Which biaxial strain in its plane gives VReS4 (single layer) a band gap of 0.844 eV, within 0.040 eV? To find out, we calculate the band gap with r2SCAN in VASP at several settings. The choice is restricted to -2, -1, 0, +1 and +2 %, since these are the only settings at which a run can be made.

The first run, at +1 %, gives 0.989 eV. This is too high, and a single run does not tell us which way to go. A second run at -1 % gives 1.361 eV. By a straight-line estimate from the two latest runs, we need about +1.8 %. The closest setting is +2 %, which gives 0.816 eV. That is close enough to the target of 0.844 eV, so we stop.